Here we search for the biaxial strain in the (100) plane that gives Ga2O3 (C2/m) a volume per atom of 11.210 Å³, with a tolerance of 0.020 Å³, by running PET-OMat-S calculations in UPET. Runs are available at -2.4, -1.2, 0, +1.2 and +2.4 % and at no other settings.

A first calculation at 0 % yields 10.999 Å³.

The value so far is too low. We know that stretching a crystal usually gives it more volume, so the next setting to try is +1.2 %. It gives 11.110 Å³.

The straight line through our last two points crosses the target near +2.3 %. Running at +2.4 %, the closest setting, gives 11.217 Å³.

This is within the tolerance of the target, so the search ends here after three runs.

Below is the full list of runs from the steps above, kept in the order in which they were made.

| strain (%) | volume per atom (Å³) |
|---|---|
| 0 | 10.999 |
| 1.2 | 11.110 |
| 2.4 | 11.217 |